### ZnGeN2 (Pna2_1): volume per atom against biaxial strain in the (001) plane

For ZnGeN2 (Pna2_1), the volume per atom depends on the biaxial strain in the (001) plane. Using PBEsol in GPAW, we search for the biaxial strain in the (001) plane that gives 11.65 Å³, within 0.04 Å³. Consider only 0, +1.5, +3 and +4.5 %, since runs at any other setting are not possible here.

At +3 %, the calculation yields 11.89 Å³. With the value too high, the next setting is chosen on the side indicated by the fact that stretching a crystal usually gives it more volume. This is 0 %, and the result is 11.38 Å³. From the last two runs, a linear estimate gives +1.6 %. The run at the nearest setting, +1.5 %, yields 11.64 Å³. This lies within the tolerance, and the search ends.

For reference, every run is collected in the following table, in order of execution.

| strain (%) | volume per atom (Å³) |
|---|---|
| 3 | 11.89 |
| 0 | 11.38 |
| 1.5 | 11.64 |